The band gap of SiS2 (P3_221) as a function of pressure

At which pressure does the band gap of SiS2 (P3_221) reach 3.29 eV, within 0.02 eV? We answer this with HSE06 calculations in the unnamed plane-wave code. The calculations can be set up for the following settings and no others: 0, 1.5, 3 and 4.5 GPa.

A first run at 0 GPa returns 3.55 eV.

The first result, taken at an end of the range, was too high. This leaves only one direction open. Running with 3 GPa gives 3.29 eV. This falls within the tolerance. The search is complete after two runs.